**Searching crystals that contain sodium for a target shear modulus**

The candidates are 13 crystals that contain sodium, and the target is a shear modulus of 115.96 GPa, within 1.00 GPa. Calculations with PBEsol in VASP 6.6.1 treat them one at a time.

For each candidate, the formation energy is known from earlier calculations and appears in the following table.

```
candidate,formation energy (eV/atom)
NaAgCl2 (R3m),-1.0700
KNaTaNbO6 (Pmmm),-2.6737
RbNa3F4 (Pm-3m),-2.5689
NaSbO2 (C2/c),-1.5693
K3Na2Cl5 (Immm),-1.9060
KNa5P2 (P-6m2),-0.2621
K2Na2HCl3 (I4/mmm),-1.4207
NaAgF2 (P4/mmm),-1.7677
BaNa3LuSe4 (P-43m),-1.1687
NaSr2AsI2 (P-6m2),-1.3920
Na4HgAs2 (R-3m),-0.3736
NaYS2 (R-3m),-1.8924
Na3BiSe4 (I-43m),-0.6103
```

For crystals that contain sodium, earlier results link a higher formation energy with a lower shear modulus in most cases, which indicates where to look next. KNa5P2 comes first and gives 6.59 GPa. The next candidate, KNaTaNbO6, has a lower formation energy of −2.6737 eV/atom, chosen because the last result was too low. Its result is 115.85 GPa. With this result the crystal sought is found, and no further candidates are examined.